**Finding a crystal with a given minimum direct gap among crystals of four elements**

Among 9 crystals of four elements, I look for one whose minimum direct gap is 0.32 eV within 0.07 eV. Each candidate gets its own LDA calculation in GPAW 26.7.0. I list below the known mean nearest-neighbour distance of the candidates, as obtained in earlier calculations.

| candidate | mean nearest-neighbour distance (Å) |
|---|---|
| LuBi2IO4 (P4/mmm) | 2.39 |
| AlIn3As3P (P3m1) | 2.50 |
| Ga4SbAs2P (P-42m) | 2.43 |
| AlGaIn2As4 (P-42m) | 2.49 |
| Al4Sb2AsP (Pmm2) | 2.47 |
| Mg3Zn2Cd3Se8 (Pm) | 2.48 |
| AlGaInP3 (P3m1) | 2.38 |
| MgTiB2O6 (R-3) | 1.50 |
| LaSc2BiO6 (P-3m1) | 2.10 |

Earlier results for crystals of four elements show that those with a larger mean nearest-neighbour distance mostly have a smaller value of minimum direct gap. I use this to choose the next candidate. My first run is for Al4Sb2AsP, and the result is 0.61 eV. The result is above the target. Next is AlIn3As3P, with a larger mean nearest-neighbour distance of 2.50 Å, which gives 0.28 eV. This is the crystal I was looking for, so the search ends here.